### Determination of the strain along [110] under uniaxial stress at which MgSc (CsCl type) attains a specified transverse strain

The aim is a transverse strain of 0.206 % (tolerance 0.040 %) for MgSc (CsCl type), to be reached by adjusting the strain along [110] under uniaxial stress. All runs are carried out with CP2K 2026.2 at the PBE level. Runs are limited to the following settings: -1.6, -0.8, +0.8 and +1.6 %.

At +0.8 %, a value of -0.208 % is obtained.

The current value being too low, the next setting is taken on the side indicated by the fact that a crystal that is stretched in one direction usually shrinks across it. At -1.6 %, 0.491 % is found.

On a straight line through the last two results the target lies near -0.62 %. This is approximated by -0.8 %, which gives 0.232 %.

Agreement with the target within the tolerance is reached, and the search is closed, three runs having been made.